## Which of the crystals of space group R3m that contain phosphorus has the wanted density

Among 14 crystals of space group R3m that contain phosphorus, we looked for one with a density of 4.942 g/cm³, allowing 0.080 g/cm³, and evaluated the candidates one by one with LDA in CP2K.

Below, each candidate is shown with its known mean atomic mass.

```
candidate    mean atomic mass (u)
Al2Ga3P5                     41.8
CdGeP2                       61.7
In5AsP3N                     75.6
Al3Ga2As2P3                  46.3
Mn3PO7                       28.0
SiPbP2                       74.3
AsP                          52.9
Al7AsP6                      32.1
Al6InSb5P2                   67.7
Al2In2As3P                   67.4
AlIn4P5                      64.1
Fe3PO7                       28.2
In7SbAs5P                    95.1
GaTlAsP                      95.0
```

In earlier results for crystals of space group R3m that contain phosphorus, the density was mostly higher where the mean atomic mass was higher. The search uses this as a guide.

We started with GaTlAsP, which gives 6.474 g/cm³. Since the result is too high, we chose CdGeP2, whose mean atomic mass is lower at 61.7 u, and obtained 4.612 g/cm³. The last two results, taken on a straight line, call for a mean atomic mass near 67.6 u, and the best match remaining, Al6InSb5P2 with 67.7 u, gives 4.234 g/cm³. With Al6InSb5P2 the value moved the wrong way, so the mean atomic mass is not the only factor at work, and we carried on with the remaining candidates. Since the result is too low, we chose In5AsP3N, whose mean atomic mass is higher at 75.6 u, and obtained 5.368 g/cm³. Joining the last two results by a straight line suggests a mean atomic mass of roughly 72.6 u. The closest remaining candidate is SiPbP2, at 74.3 u, which yields 4.930 g/cm³. The result falls within the tolerance, so this is the crystal the search was looking for.